**Determination of the thickness of a film with (100) faces required for a target surface energy in OsO2 (rutile)**

The thickness of a film with (100) faces at which the surface energy of OsO2 (rutile) reaches 1.746 J/m², within 0.002 J/m², was determined from MACE-MPA-0 calculations performed with MACE 0.3.16. No runs are possible at settings other than 4.5, 6.7, 8.9 and 11.2 Å.

At 4.5 Å, a value of 1.579 J/m² was obtained. The first run was performed at an end of the range of settings and fell short of the target. The remaining candidates therefore lay on one side only, and the calculation was repeated with 6.7 Å, giving 1.708 J/m². The direction of the last step was correct, but a larger change was needed. At 8.9 Å, a value of 1.745 J/m² was found. The deviation from the target of 1.746 J/m² is smaller than the tolerance, and the search was stopped at this point.

The following table collects every run described in this section, in the sequence in which it was carried out.

\begin{tabular}{lr}
\hline
thickness (Å) & surface energy (J/m²) \\
\hline
4.5 & 1.579 \\
6.7 & 1.708 \\
8.9 & 1.745 \\
\hline
\end{tabular}